In this exercise I search 10 films with (100) faces for a net spin moment per atom of 1.358 μB, within 0.070 μB, calculating one candidate at a time with PBE in the unnamed code. The table below lists the density of states near the Fermi level of each candidate, taken from earlier calculations.

| candidate | crystal structure | film | DOS within 0.2 eV of the Fermi level (states/eV per atom) |
|---|---|---|---|
| FeNi(100) | C2/m | 8.3 Å | 1.030 |
| Zr2TiVSi4(100) | – | 8 Å, V at the surface | 0.644 |
| NbMnGe4(100) | C2/m | 12.6 Å | 0.570 |
| TiNbO4(100) | I-4m2 | 5.9 Å | 0.317 |
| FeCo5Ru(100) | – | 8 Å, Ru at the surface | 1.306 |
| FeNiB2(100) | I-4m2 | 5.9 Å | 0.571 |
| Mn4Al2PbSb(100) | – | 10 Å, Pb at the surface | 0.793 |
| FeCo(100) | Cmmm | 5.6 Å | 1.090 |
| NbMnSi2Ge2(100) | – | 8 Å, Si at the surface | 0.647 |
| Mn2AlSb(100) | P2_1 | 14.8 Å | 0.690 |

Among films with (100) faces, earlier results show that a higher density of states near the Fermi level mostly comes with a larger net spin moment per atom. So I use the density of states near the Fermi level to decide which candidate to try.

I start with FeCo5Ru(100). The calculation gives 1.807 μB. I need a lower value, so I go to a crystal with a lower density of states near the Fermi level. For FeCo(100), with 1.090 states/eV per atom, I get 2.352 μB. This does not follow the rule of thumb: the result for FeCo(100) is further from the target. So density of states near the Fermi level is not everything, and the search goes on. I need a lower value, so I go to a crystal with a lower density of states near the Fermi level. For Mn2AlSb(100), with 0.690 states/eV per atom, I get 1.234 μB. A straight line through the last two results puts the target at a density of states near the Fermi level of about 0.734 states/eV per atom. Of the candidates left, Mn4Al2PbSb(100) comes nearest (0.793 states/eV per atom), and it gives 1.396 μB. It matches the target of 1.358 μB within the tolerance, so this is the crystal I was looking for.